Task: determine the biaxial strain in the (0001) plane for which the minimum optical phonon frequency of MgZnO2 (R-3m) equals 160 cm⁻¹ to within 1 cm⁻¹, using PBE calculations in VASP. Calculations can only be run at the following settings: -2, -1, 0, +1 and +2 %.

Run 1 at 0 %: 152 cm⁻¹. Since the result falls short of the target and one run gives no direction, we next try -1 % and obtain 156 cm⁻¹. Linearly, the target would lie at about -2.0 %. The closest setting available is -2 %. It gives 160 cm⁻¹. That lies within the tolerance, and the search is complete after three runs.

Below is a summary of every run, listed in the order in which it was done.

```
strain (%)  min. optical phonon at Γ (cm⁻¹)
0                                       152
-1                                      156
-2                                      160
```